### Searching crystals that contain nitrogen for a target band gap

Among 15 crystals that contain nitrogen, the question is which has a band gap of 1.76 eV, within 0.10 eV. To answer it, candidates are calculated in turn with HSE06 in the unnamed code. Before these calculations, the structures had been relaxed with another method, PBEsol.

The table below lists each candidate with its mean atomic mass, which is known in advance.

| candidate | structure | mean atomic mass (u) |
|---|---|---|
| YSc2Ga2N5 | R-3m | 38.8 |
| Si5GeN8 | Pm | 23.2 |
| Nb2Mo3N5 | P-6m2 | 54.4 |
| Ta3Al3N8 | Pm | 52.6 |
| Hf3Nb2Cr3N8 | Pm | 61.8 |
| Y2AlGa2N5 | I-4m2 | 41.4 |
| Co3InN | Pm-3m | 61.1 |
| Sc2Ga5InN8 | P-42m | 41.6 |
| AlBN2 | Cm | 16.5 |
| TlCuSnN2 | P-4m2 | 82.9 |
| TaSN | P4/nmm | 75.7 |
| TaNb4N5 | I4/mmm | 62.3 |
| Al2Ga4SbN5 | Pm | 43.7 |
| YSc2InN4 | I-4m2 | 43.7 |
| YSc4InN6 | Cm | 39.0 |

Within crystals that contain nitrogen, the band gap has mostly been smaller where the mean atomic mass is higher, according to earlier results. This rule, limited to crystals that contain nitrogen, steers the choice of candidates.

The first calculation, for Al2Ga4SbN5, gives a band gap of 0.00 eV. The result falls short, and the next choice is Si5GeN8, whose mean atomic mass of 23.2 u is lower. It yields 5.59 eV. The last two points, on a straight line, reach the target at a mean atomic mass near 37.2 u. The nearest candidate still untried is YSc2Ga2N5 (38.8 u), which gives 2.06 eV. A linear estimate through the last two results gives a mean atomic mass of about 40.1 u. Next is YSc4InN6, with 39.0 u, the closest among the remaining candidates. The result is 1.68 eV. The search ends with this crystal, after four runs.